The question was which share of Li replaced by Na gave LiCl (rock salt) an electronic permittivity of 2.70, within 0.02. It was answered with calculations using PBEsol in Quantum ESPRESSO 7.5. The set of settings at which runs could be made was restricted to 0, 25, 50 and 75 %.

The first run, at 0 %, gave 3.07. A value that was too high came from the first run, which had used the setting at the end of the range. The search therefore continued with 50 % on the only side left, and this run gave 2.76. Continuing in the same direction, the next run was made at 75 %. The result was 2.66. No available setting met the tolerance. Settings 50 % and 75 % were neighbours whose results bracketed the target of 2.70, yet both fell outside the tolerance. The closest result, 2.66, came from 75 %. Linear interpolation between them placed the target at about 65 %.